## Looking through crystals of space group R-3 for a suitable band gap

The task is to find which of 11 crystals of space group R-3 comes to a band gap of 1.847 eV, allowing 0.200 eV. The candidates are calculated with PBE0 in VASP 6.6.1, one at a time. Before these calculations, the crystal structures were relaxed with r2SCAN, which is another method. The table below lists the known mean atomic mass for each of the candidates.

| candidate | mean atomic mass (u) |
|---|---|
| CdPbO3 | 73.5 |
| Lu4Ti3O12 | 54.5 |
| HfCdO3 | 67.8 |
| TiZnO3 | 32.2 |
| CdSnO3 | 55.8 |
| SiSn3O8 | 42.7 |
| ScCu3Se3 | 67.5 |
| CdSiO3 | 37.7 |
| ZrZnO3 | 40.9 |
| HfZnO3 | 58.4 |
| YScO3 | 36.4 |

For crystals of space group R-3, previous calculations suggest that a higher mean atomic mass usually goes together with a smaller value of the band gap. The search made use of this trend.

Starting with Lu4Ti3O12, the band gap comes out as 4.996 eV.

The result lies above the target, so CdPbO3 is tried next, as its mean atomic mass is higher (73.5 u). It gives 1.790 eV.

The result is within the tolerance, which means this crystal is the answer, found after two runs.